Using the unnamed code with r2SCAN, we search for the share of Cd replaced by Zn that brings the lattice parameter a of TaCd2N3 (C2/m) to 5.58 Å within 0.01 Å. No setting other than 0, 25, 50 and 100 % can be sampled.

We start at 100 % and obtain 5.40 Å. The first run used a setting at one end of the available range and gave a value below the target, so only settings on one side remain. The next run, at 25 %, gives 5.58 Å. This value falls inside the tolerance, which concludes the search.